In this example we want to find the pressure at which the minimum direct gap of SeC2S2N2 (Pnma) comes to 2.10 eV, within 0.01 eV. We answer this with calculations using LDA in CP2K 2026.2. For these calculations we started from crystal structures that had been relaxed with r2SCAN+D3(BJ). Only 0, 0.5, 1 and 1.5 GPa are available as settings for the runs, and any answer must be chosen from among them.

To get started, we calculate at 0 GPa and obtain 2.14 eV.

Since the first run sat at the edge of the available settings and its value was too high, all remaining candidates lie on one side. Of these, 1 GPa comes next, and it gives 2.06 eV.

A linear estimate from the last two runs points to roughly 0.50 GPa. The nearest setting we can use is 0.5 GPa, which gives 2.10 eV.

The result lies within the tolerance, which means the search is finished. Reaching 2.10 eV took three runs.